**Choosing the biaxial strain in its plane to tune the minimum optical phonon frequency of B2SbN (single layer)**

Question: which biaxial strain in its plane gives B2SbN (single layer) a minimum optical phonon frequency of 140.3 cm⁻¹, to within 0.9 cm⁻¹? Runs with VASP at the r2SCAN level settle it. No setting other than 0, +0.75, +1.5 and +2.25 % can be run.

Starting at +0.75 %, we obtain 130.0 cm⁻¹.

This falls short of the target, but a single run cannot show the direction. At +2.25 %, the second run yields 140.7 cm⁻¹.

The target, 140.3 cm⁻¹, is met within tolerance, and the search ends.